# Finding the pressure that gives TiMoN2 (P-6m2) a chosen density

At which pressure does the density of TiMoN2 (P-6m2) reach 7.470 g/cm³, within 0.009 g/cm³? Calculations with PBEsol in SIESTA 5.4.2 answer this. The choice is limited to 0, 3, 6 and 9 GPa, since runs are possible only there.

A first run at 0 GPa yields 7.346 g/cm³. So far the result is too low, and pressure raises the density. The search therefore continues with 3 GPa, giving 7.412 g/cm³.

A straight line through the last two runs reaches the target at about 5.6 GPa. The nearest available setting, 6 GPa, gives 7.476 g/cm³. That is close enough to 7.470 g/cm³. The search needed three runs in all.